Of 11 bismuth-doped crystals, which reaches a substitution energy of 6.351 eV (tolerance 0.300 eV)? Each candidate is calculated in turn with PBE in the unnamed code. Distance to the site's neighbours of each candidate, from earlier calculations:

| candidate | crystal structure | defect | mean distance to neighbours (Å) |
|---|---|---|---|
| Cd2SeS | Pm | Bi-doped, cell of 32 atoms | 2.85 |
| Cu2GeSe3 | Imm2 | Bi-doped, cell of 30 atoms | 2.81 |
| MnS | I-4m2 | Bi-doped, cell of 32 atoms | 2.73 |
| Si7Sn | P-43m | Bi-doped, cell of 32 atoms | 2.71 |
| Zn3SeS2 | P3m1 | Bi-doped, cell of 48 atoms | 2.63 |
| SiC | P6_3mc | Bi-doped, cell of 32 atoms | 2.18 |
| ZrTi3N4 | Cmmm | Bi-doped, cell of 32 atoms | 2.34 |
| TiMn2SnO6 | R3 | Bi-doped, cell of 40 atoms | 2.34 |
| TaS2 | – | Bi-doped, sheet, cell of 36 atoms | 2.81 |
| GaSe | – | Bi-doped, sheet, cell of 36 atoms | 2.79 |
| SrTiO3 | R3m | Bi-doped, cell of 35 atoms | 2.18 |

The choice of candidate relies on earlier results for bismuth-doped crystals, in which a larger distance to the site's neighbours mostly came with a lower substitution energy.

For Bi-doped GaSe, calculated first, the result is 2.338 eV.

Since the value is below the target, Bi-doped TiMn2SnO6 follows, with its smaller distance to the site's neighbours of 2.34 Å. It gives 6.149 eV.

The target was 6.351 eV, and this crystal meets it. Search stopped after two runs.